Which of 13 crystals that contain tin has an effective hole mass of 1.259 mₑ, within 0.100 mₑ? The effective hole mass is calculated with MS2 in VASP 6.6.1, one candidate at a time. A separate relaxation with r2SCAN gave the crystal structures used here. Earlier calculations give the band gap of each candidate. The table lists these values.

| candidate | band gap (eV) |
|---|---|
| Ge3SnTe4 (Cm) | 0.42 |
| RbSn2N3O12 (R-3) | 3.16 |
| Cs2Sn2Br3Cl3 (Pmm2) | 0.98 |
| CsSnIBr2 (P4/mmm) | 0.33 |
| WSnO5 (C2) | 2.50 |
| ZrSi4Ge2SnO16 (Cm) | 3.03 |
| RbSn2Sb3O12 (R-3) | 2.16 |
| Sn2OF2 (P4_2/nmc) | 2.10 |
| Sr2Sn (Pnma) | 0.36 |
| Mg2GeSnS6 (R3) | 1.55 |
| Ge3Sn3N8 (R-3m) | 0.72 |
| AlAgSnTe4 (I-4) | 0.89 |
| CsSnBr2Cl (P4/mmm) | 0.57 |

Among crystals that contain tin, earlier results link a larger band gap to a larger effective hole mass in most cases. This guides the search. For WSnO5, the first candidate, the effective hole mass is 3.091 mₑ. The value exceeds the target. A smaller band gap is called for. Mg2GeSnS6 has 1.55 eV and gives 0.780 mₑ. Too low. The next candidate should have a larger band gap. Sn2OF2, at 2.10 eV, gives 1.279 mₑ. This crystal meets the target of 1.259 mₑ. No more candidates need testing.